Using PET-MAD-S 1.6 in UPET, the biaxial strain in the (001) plane is varied until the mean nearest-neighbour distance of InH2F (P4/mmm) lies within 0.0010 Å of 1.9341 Å. Runs are possible at -1.5, -1, -0.5 and 0 % only, so the answer has to be one of these settings.

Starting at 0 %, the calculation gives 1.9410 Å.

The value so far is too high. Since stretching a crystal usually moves its atoms apart, the next setting is -1 %, which gives 1.9273 Å.

The last two runs, joined by a straight line, point to about -0.50 %. The run is made at -0.5 %, the nearest available setting, with a result of 1.9341 Å.

This is within the tolerance, and the search ends after three runs.